This section seeks, among 12 crystals of space group I-4 that contain selenium, a crystal whose Debye temperature equals 295.36 K to within 3.00 K, with each candidate calculated in turn using MACE-MPA-0 as implemented in MACE 0.3.16. For all candidates the mean atomic mass is known in advance, as the following table shows.

```
candidate	mean atomic mass (u)
BeAg2PbSe4	93
ZnAg2SiSe4	78
AlCuHg2Se4	101
ZnAlGaSe4	68
Mg4BeSe5	50
AlPSe4	62
BaLiAgGeSe4	80
VBeAg2Se4	74
NaGa2AgSe4	73
Ga4SiGeSe2	67
AlGaAg2Se4	79
BeCd4Se5	85
```

The choice of candidates is guided by earlier results for crystals of space group I-4 that contain selenium, in which the Debye temperature is mostly lower where the mean atomic mass is higher.

1. The first crystal calculated is NaGa2AgSe4, which gives 175.91 K.
2. The result lies below the target, so the next candidate should have a lower mean atomic mass. This is Mg4BeSe5, whose mean atomic mass is 50 u, and it yields 297.29 K.

This is accordingly the crystal that the search set out to find.